Goal: among 14 crystals that contain zirconium, find one whose formation energy is -0.4656 eV/atom within 0.1000 eV/atom. Method: SevenNet-l3i5 calculations in SevenNet 0.13.0, one candidate after another. We already know the mean atomic mass of each candidate. These values are listed here.

| candidate | mean atomic mass (u) |
|---|---|
| Mg2ZrTiO6 (I4mm) | 28 |
| Zr3C2 (R-3c) | 60 |
| LiZrHfBiO6 (I-4) | 58 |
| ZrHf2Si4SnO16 (Immm) | 39 |
| ZrNi4Ag (F-43m) | 72 |
| BaSrZrTiO6 (I-4) | 46 |
| NaZr2BiO6 (C2/m) | 51 |
| LuZrAu2Pt2 (Cm) | 175 |
| BaZrPb2O7 (Imma) | 69 |
| Ba3ZrTi2Se9 (P4mm) | 87 |
| CaZrAg2Te4 (Cmm2) | 107 |
| ZrGeTe4 (Cmc2_1) | 112 |
| Zr2TiO6 (Immm) | 36 |
| Zr3NbO8 (I4/mmm) | 41 |

For crystals that contain zirconium, earlier results give a useful rule: when the mean atomic mass is higher, the formation energy is mostly higher too. The choice below follows this rule. Starting with CaZrAg2Te4, we obtain -0.7396 eV/atom. The value is short of the target, so a crystal with a higher mean atomic mass comes next. For ZrGeTe4, with 112 u, the result is -0.5253 eV/atom. The value is within the tolerance. This crystal is therefore the one sought, and the search ends after two runs.